At which biaxial strain in the (001) plane does the volume per atom of MoSiGe (I4mm) reach 14.30 Å³, within 0.04 Å³? PBEsol calculations in Quantum ESPRESSO answer this. Calculations are available only at the following settings: 0, +0.8, +1.6 and +2.4 %.

The run at 0 % comes first and gives 14.02 Å³.

Because stretching a crystal usually gives it more volume and the value so far is too low, +1.6 % is the setting to try next. It gives 14.38 Å³.

Since the results at 0 % and +1.6 % bracket the target, a run at +0.8 % comes next and gives 14.20 Å³.

No available setting meets the target of 14.30 Å³. The results for the neighbouring settings +0.8 % and +1.6 % bracket it, but neither lies within the tolerance. The closest is +1.6 %, with 14.38 Å³. A straight line between the two results reaches the target at about +1.24 %.